Runs with PBEsol in the unnamed plane-wave code are used to find the biaxial strain in the (010) plane at which Sc2AlGaSiO8 (Cm) reaches a volume per atom of 10.700 Å³. A deviation of up to 0.020 Å³ is accepted. The runs are limited to -1, 0, +1 and +2 %.

At -1 %, the first run yields 10.234 Å³. The current value is too low. The next setting follows from physics, because stretching a crystal usually gives it more volume. We choose 0 %. It yields 10.383 Å³. By a linear estimate, the target lies at about +2.1 %. The next run is at +2 %, the nearest available setting. It yields 10.695 Å³. The tolerance is met, so the search ends. It took three runs in total.